The lattice parameter b of Nb2AsP (Cm) is to be brought to 3.405 Å, within 0.001 Å, by adjusting the share of Nb replaced by Hf. Each run is a PET-MAD-S 1.6 calculation in UPET 0.3.1. Results can be obtained at 0, 5.56, 8.33 and 16.67 % and at no other setting.

Starting at 5.56 %, one obtains 3.407 Å.

With the value too high and only one run available, the direction is unknown, and a second run at 16.67 % returns 3.414 Å.

From the last two runs, a linear estimate puts the target at about 2.4 %. At 0 %, the nearest setting to this, the result is 3.405 Å.

That result lies within the tolerance, and the search is complete.